At which strain along [100] under uniaxial stress does the density of SiGeSn2O8 (Pmmm) come to 6.155 g/cm³, within 0.004 g/cm³? Calculations with rigid-ion Morse, run in LAMMPS 22 Jul 2025, are used to answer this. Only the settings -1.6, -0.8, 0, +0.8 and +1.6 % can be used for runs.

At -0.8 %, the first result is 6.196 g/cm³. So far the result is too high. It is known that stretching a crystal usually lowers its density. The next setting was therefore +0.8 %, which gave 6.156 g/cm³. The target is reached within the tolerance, and the search is stopped.